The aim was to find the strain along [010] under uniaxial stress at which the band gap of Sb2Se3 (Pnma) came to 0.71 eV, within 0.01 eV. The runs used SCAN in VASP. All crystal structures had been relaxed beforehand using PBE+D3(BJ). Only a fixed set of settings was available for the simulations: -3, -2, -1 and 0 %.

The search began at 0 %, which gave 0.94 eV. The first run had used the setting at one end of the range, and its value came out too high. That left only settings on one side, so the next run used −2 %, which gave 0.77 eV.

A straight line through the last two runs reached the target at about −2.7 %. The nearest available setting was −3 %, which gave 0.71 eV. The value was within the tolerance of the target, which ended the search after three runs.